For TaNbAsP (Imm2), the question is which pressure yields a mean nearest-neighbour distance of 2.5514 Å within 0.0020 Å. Calculations with PBE, carried out in VASP, provide the answer. Calculations are available only at the following settings: 0, 2.5, 5, 7.5 and 10 GPa.

A first calculation at 0 GPa gives a value of 2.5630 Å.

The current value is too high, and the physics offers a clear guide here: pressure usually brings the atoms closer together. Following this, the search turns to 2.5 GPa, where the value is 2.5524 Å. The value falls within the tolerance, and the search stops here, having used two runs.